The task is to find the biaxial strain in the (001) plane that gives NaV4SbO12 (P-1) a minimum direct gap of 1.558 eV. The result may differ from the target by 0.005 eV. Each run uses PBEsol in VASP 6.6.1. Runs can be carried out at 0, +1, +2 and +3 % and at no other settings.

The first setting tried is 0 %. The calculation gives 1.518 eV. The first run was made at a setting at one end of the range, and its value was too low, so only settings on one side remain. The next run therefore uses +2 %, which gives 1.589 eV. A straight line through the two latest runs suggests about +1.1 %. The run is made at +1 %, the closest available setting. It gives 1.557 eV. This meets the target. At +1 %, the value is 1.557 eV.